Using PBE in GPAW, we look for the share of P replaced by As at which the volume per atom of AlGa3P4 (P-43m) comes to 22.5 Å³, with a tolerance of 0.1 Å³. Only the settings 0, 25, 50, 75 and 100 % are open to us for calculations.

We begin with a run at 25 %, which gives 21.8 Å³. This is too low, and one run does not show which way to move, so we make a second run at 75 %. It gives 23.2 Å³. Drawing a straight line through the last two results, we place the target at about 50 %. At 50 %, the nearest setting we can use, the result is 22.5 Å³. This meets the target of 22.5 Å³ within the tolerance, and the search finishes after three runs.